Search over biaxial strain in the (0001) plane for Zr6NiTe2 (P-62m), target density 7.514 g/cm³ within 0.010 g/cm³, using PBEsol in Quantum ESPRESSO. Runs are possible only at 0, +1.2, +2.4 and +3.6 %.

At +1.2 % the result is 7.609 g/cm³. The result so far is too high, and stretching a crystal usually lowers its density. +3.6 % is therefore next and gives 7.423 g/cm³. A straight line through the last two runs reaches the target near +2.4 %. The nearest available setting is +2.4 %, which gives 7.517 g/cm³. The target of 7.514 g/cm³ is met within tolerance, so the search stops here.